**Matching a target elastic constant C33 within a set of crystals that contain molybdenum**

The task is to pick out, from 12 crystals that contain molybdenum, one that has an elastic constant C33 of 260.8 GPa within 10.0 GPa. We calculate the elastic constant C33 for a single candidate at a time with PET-OMat-S, run in UPET. The formation energy of each candidate is already known from earlier calculations, and the table below lists it.

\begin{tabular}{lrr}
\hline
candidate & structure & formation energy (eV/atom) \\
\hline
MnAl9CdMo & P-6m2 & -0.0368 \\
ScMoC2 & P6\_3/mmc & -0.4740 \\
BaMoS3 & P6\_3/mmc & -1.1868 \\
TiVMoC2 & R3m & -0.5093 \\
Ti3CrMoN5 & I4mm & -1.2009 \\
V3Mo2N5 & R-3m & -0.6988 \\
Ga3Mo2 & P4/m & 0.0084 \\
TaMo3N4 & R-3m & -0.3181 \\
TaWMo2N2 & P4mm & -0.4509 \\
AlCu2Mo3 & P4/mmm & 0.1111 \\
In2FeCu4Mo & R-3m & 0.2726 \\
CoMoGe & P-62m & -0.1096 \\
\hline
\end{tabular}

To choose among the candidates, we rely on earlier results for crystals that contain molybdenum. In those, a higher formation energy has mostly been accompanied by a lower elastic constant C33.

1. For In2FeCu4Mo, the first candidate, the result is 208.9 GPa.
2. The result is too low. Following our rule, we turn to AlCu2Mo3, which has a lower formation energy of 0.1111 eV/atom, and obtain 264.2 GPa.

So this is the crystal we were looking for, with a result close enough to 260.8 GPa. The search took two runs.